Which biaxial strain in the (100) plane brings VWC2 (Pmm2) to the wanted Fermi velocity

At which biaxial strain in the (100) plane does VWC2 (Pmm2) reach a Fermi velocity of 3.123 ×10⁵ m/s, within 0.010 ×10⁵ m/s? I worked this out with vdW-DF-C09 calculations in SIESTA 5.4.2. Keep in mind that the calculations can only be done at -2.25, -1.5, -0.75 and 0 %.

The run at 0 % came first, with 3.036 ×10⁵ m/s. After the first result came back too low at an end of the range, the search could only go one way. -1.5 % was next in line and returned 3.196 ×10⁵ m/s.

A straight line through the last two runs reaches the target at about -0.82 %. The nearest setting available is -0.75 %, which gave 3.121 ×10⁵ m/s. This lands close enough to the target of 3.123 ×10⁵ m/s, and the search ended after three runs.